We look for a band gap of 3.772 eV, within 0.200 eV, among 11 crystals that contain oxygen. Each candidate is calculated separately. The method is MS2, the program GPAW. The crystal structures were relaxed beforehand with r2SCAN. The known values of the mean atomic mass are these:

| candidate | mean atomic mass (u) |
|---|---|
| SrAl2SnO6 (I-42m) | 35.6 |
| NaLaZr2O6 (Amm2) | 44.0 |
| CO2 (P6_422) | 14.7 |
| Cs2K3AgTeO2 (P-4m2) | 72.3 |
| SrAl2PbO6 (I-42m) | 44.5 |
| MgZnO2 (P-6m2) | 30.4 |
| Li2O (antifluorite) | 10.0 |
| GeO2 (C2/m) | 34.9 |
| NaCNO (R3m) | 16.3 |
| ZrO2 (fluorite) | 41.1 |
| Sc2HfGeO7 (Cm) | 41.2 |

Earlier results hold a useful hint for crystals that contain oxygen. Those with a higher mean atomic mass tend to have a smaller band gap. So the mean atomic mass guides the search. We start with Sc2HfGeO7. The result is 4.885 eV. This lies above the target. So we move to a higher mean atomic mass. SrAl2PbO6 has 44.5 u and gives 0.233 eV. This lies below the target. So we move to a lower mean atomic mass. NaLaZr2O6 has 44.0 u and gives 3.745 eV. So this is the crystal we were looking for.